# A target formation energy among crystals that contain yttrium

The aim is to find, among 11 crystals that contain yttrium, one with a formation energy of -1.76 eV/atom, to within 0.10 eV/atom. The formation energy is calculated with PBEsol in GPAW, one candidate at a time.

Listed below is the mean atomic mass of each candidate, known beforehand.

| candidate | mean atomic mass (u) |
|---|---|
| Cs6Y2ScAs3Se3 (P-62m) | 98.8 |
| YPt3 (Cu3Au type) | 168.5 |
| LuYSc2O6 (R3) | 45.0 |
| Y2PBrCl2 (Pmmm) | 59.9 |
| YSc2InAs4 (I4/mmm) | 74.2 |
| YAgTeO (P3m1) | 85.1 |
| YSc5InN7 (Cm) | 37.6 |
| YAlO3 (Pnma) | 32.8 |
| CsYSn2O6 (I-42m) | 55.5 |
| YMgNO (P4/mmm) | 35.8 |
| YTe (WC type) | 108.3 |

For crystals that contain yttrium, earlier data link a higher mean atomic mass to a higher formation energy in most cases, and this steers the selection.

1. Starting with LuYSc2O6, the calculated formation energy is -3.53 eV/atom.
2. As the value is below the target, YTe is chosen next for its higher mean atomic mass of 108.3 u. It yields -1.36 eV/atom.
3. Drawing a straight line through the last two points gives a mean atomic mass of roughly 96.6 u. Nearest among the rest is Cs6Y2ScAs3Se3 (98.8 u), yielding -0.65 eV/atom.
4. Contrary to the rule of thumb, the result for Cs6Y2ScAs3Se3 moves away from the target, so the mean atomic mass is only a rough guide. The search continues. As the value is above the target, CsYSn2O6 is chosen next for its lower mean atomic mass of 55.5 u. It yields -2.02 eV/atom.
5. A straight line through the last two results puts the target at a mean atomic mass of about 63.7 u. Of those left, Y2PBrCl2 comes nearest (59.9 u) and gives -1.74 eV/atom.

That matches the target of -1.76 eV/atom within the tolerance, so this is the crystal looked for, found after five runs.